Target: a density of 5.732 g/cm³ for ReMo3S8 (Pmm2), within 0.020 g/cm³. The biaxial strain in the (010) plane is varied in r2SCAN+D3(BJ) runs with VASP 6.6.1. Calculations can be done at -3, -2, -1 and 0 % and at no other settings.

The search starts at 0 %, which gives 5.676 g/cm³. Stretching a crystal usually lowers its density. With the current value too low, the next setting is -1 %, which yields 5.764 g/cm³. The results for -1 % and 0 % lie on either side of the target 5.732 g/cm³, but neither is within tolerance. The closest is -1 % at 5.764 g/cm³. A straight line between the two results reaches the target at about -0.6 %.